# Finding a crystal with a given band gap among crystals that contain indium

Let us find, among 8 crystals that contain indium, one whose band gap is 2.30 eV within 0.07 eV. We calculate the candidates one by one with PBE in FLEUR. The structures used here were relaxed beforehand with PBEsol. Each candidate's mean atomic mass is known in advance and listed here.

| candidate | structure | mean atomic mass (u) |
|---|---|---|
| NbInPb2O6 | P4/mmm | 71.8 |
| InNiAu2 | Pmmm | 141.9 |
| Al7InN8 | P4/mmm | 26.0 |
| Na5InSe4 | P2_1/m | 54.6 |
| InAg2 | R-3m | 110.2 |
| Sc2InN3 | P-3m1 | 41.1 |
| LiInPtPb | F-43m | 131.0 |
| AlInS3 | R3c | 47.6 |

Among crystals that contain indium, a higher mean atomic mass has mostly gone with a smaller band gap in earlier results, which tells us where to look. Our first calculation is for NbInPb2O6, and it gives a band gap of 0.98 eV. Since the result is too low, Al7InN8 comes next. Its mean atomic mass of 26.0 u is lower. The calculation gives 2.32 eV. So this crystal is the one we were looking for.